# The minimum direct gap of ScInN2 (R-3m) as the biaxial strain in the (0001) plane is varied

Using PBE in CP2K, we searched for the biaxial strain in the (0001) plane at which ScInN2 (R-3m) has a minimum direct gap of 2.01 eV, within 0.03 eV. Only -2, -1, 0, +1 and +2 % are available as settings for the runs.

At -2 %, the result is 2.31 eV. The first run, at one end of the range of settings, gave a value above the target. All remaining settings lay on one side of it. We therefore ran -1 % next, which gave 2.30 eV. The value moved toward the target but did not reach it. The next run, at 0 %, gives 2.27 eV. The target was not yet reached, so we went on to +1 %. It gives 2.11 eV. A straight line through the last two runs points to about +1.6 %. The run at +2 %, the nearest setting, gives 1.94 eV. +1 % and +2 % are adjacent settings, and the target of 2.01 eV falls between their results. Neither result lies within the tolerance. The search therefore ends without a match. The nearest result is 1.94 eV, from +2 %. By linear interpolation, the target would be reached near +1.6 %.